Target maximum zone-centre phonon frequency without LO shift among crystals of four elements

Target: maximum zone-centre phonon frequency without LO shift of 334 cm⁻¹ (tolerance 10 cm⁻¹). Candidates: 9 crystals of four elements. Method: SevenNet-0, SevenNet 0.13.0, one candidate per run. The table lists the bulk modulus of every candidate, taken from earlier calculations.

| candidate | structure | bulk modulus (GPa) |
|---|---|---|
| ErMnCoSi2 | I-4m2 | 136 |
| Mg2HfGeO6 | R3 | 147 |
| Na2VFeO4 | C2/m | 102 |
| Li2HgSiTe4 | I-42m | 25 |
| Al3SbAsP | Cm | 70 |
| Zr2SnPbO6 | R3m | 102 |
| GaIn2As2N | Imm2 | 52 |
| Ca2VFeO6 | P4/mmm | 146 |
| Zr4CrC2N3 | I4/mmm | 217 |

The choice of the next candidate follows a trend seen in earlier results for crystals of four elements: a higher bulk modulus mostly comes with a higher maximum zone-centre phonon frequency without LO shift.

Candidate 1: Mg2HfGeO6, result 668 cm⁻¹. Since the value is above the target, Li2HgSiTe4 is chosen for its lower bulk modulus (25 GPa). Result: 332 cm⁻¹. This crystal fits the search, which ends after two runs.